To find which of 15 crystals that contain scandium has a density of 4.8 g/cm³ within 0.1 g/cm³, I calculated the density for one candidate at a time with r2SCAN in VASP. For each candidate the mean atomic mass is already available:

```
candidate	mean atomic mass (u)
ScN (zinc blende)	29.5
ScAlSiO (R-3m)	29.0
Y2Sc3N5 (C2/m)	38.3
Sc3Al3GaB5N12 (P31m)	21.2
ScZrBC2 (Cmcm)	34.2
Sc2AlInSi4O14 (C2)	25.8
YSc2N3 (P-3m1)	36.8
BaSrScBiO6 (R3)	57.5
Sc3AlInN5 (R3m)	34.7
LaScAl4 (F-43m)	48.6
ScAl2BiO6 (P4/mmm)	40.4
Sc5BN6 (P3m1)	26.6
Sc3AlIn2N6 (C2/m)	39.6
La2ScAlO6 (C2/m)	44.6
Sc2FeRuO6 (R3)	34.3
```

For crystals that contain scandium, previous results suggest that the mean atomic mass and the density tend to rise together. So a candidate with a higher mean atomic mass is likely to have a higher density as well.

1. For La2ScAlO6, the first one tried, the density is 6.1 g/cm³.
2. Too high. A lower mean atomic mass should help, so Sc2FeRuO6 is next, with a mean atomic mass of 34.3 u, and it gives 5.2 g/cm³.
3. Drawing a straight line through the last two points, the target sits near a mean atomic mass of 29.7 u. The closest remaining crystal is ScN, at 29.5 u, which gives 3.4 g/cm³.
4. The linear estimate through the last two runs is a mean atomic mass near 33.2 u. The best match left is ScZrBC2, with 34.2 u, giving 4.8 g/cm³.

So this crystal is the one, found after four runs.